Locating a target minimum direct gap among crystals of three elements

This search covers 10 crystals of three elements, and the aim is a minimum direct gap of 1.0 eV within 0.1 eV. Candidates are calculated one by one with PBEsol in GPAW 26.7.0.

For each candidate, the mean nearest-neighbour distance is already known from earlier calculations:

```
candidate         mean nearest-neighbour distance (Å)
LuAlO3 (Imma)                                   1.950
Al4SeS3 (Pm)                                    2.322
ScAlO3 (C2/m)                                   1.835
BaCa2As2 (P-3m1)                                3.026
Zn4Te3Se (P-43m)                                2.530
SiSnC2 (R3m)                                    1.951
KSnAs (P6_3mc)                                  2.898
ZrSnSe4 (I-4)                                   2.537
TiSi2N4 (R3m)                                   1.863
Ba3SeO2 (I4/mmm)                                2.700
```

Earlier results for crystals of three elements show that those with a larger mean nearest-neighbour distance mostly have a smaller minimum direct gap, and this guides the choice.

For TiSi2N4, the first candidate, the minimum direct gap comes out as 1.6 eV. Since the result is above the target, the next candidate has a larger mean nearest-neighbour distance. The choice is SiSnC2 (1.951 Å), which gives 2.1 eV. This does not follow the rule of thumb: SiSnC2 lies further from the target than before, so more than the mean nearest-neighbour distance is involved. The search continues. Since the result is above the target, the next candidate has a larger mean nearest-neighbour distance. The choice is Al4SeS3 (2.322 Å), which gives 1.8 eV. This is too high, so a crystal with a larger mean nearest-neighbour distance is next: ZrSnSe4, with 2.537 Å. It gives 1.1 eV. That value lies close enough to 1.0 eV, and this crystal ends the search after four runs.